The aim is to find the biaxial strain in the (0001) plane at which the strain normal to the plane of WMoS4 (P-6m2) equals 0.73 % to within 0.10 %. Calculations were performed with PBE+D3(BJ) in VASP. Within this data set, the setting takes the values -3, -1.5, +1.5 and +3 % only.

Starting at +1.5 %, the calculation gives -0.49 %. Because a crystal that is stretched in a plane usually gets thinner across it and the present value is too low, setting -3 % was taken next. It gave 1.03 %.

A straight line through the last two runs reaches the target at about -2.1 %. The nearest available setting is -1.5 %, which gives 0.51 %. The target of 0.73 % lies between the results for the neighbouring settings -3 % and -1.5 %, but neither is within the tolerance. The closest is -1.5 %, with 0.51 %. Linear interpolation between the two results reaches the target at about -2.1 %.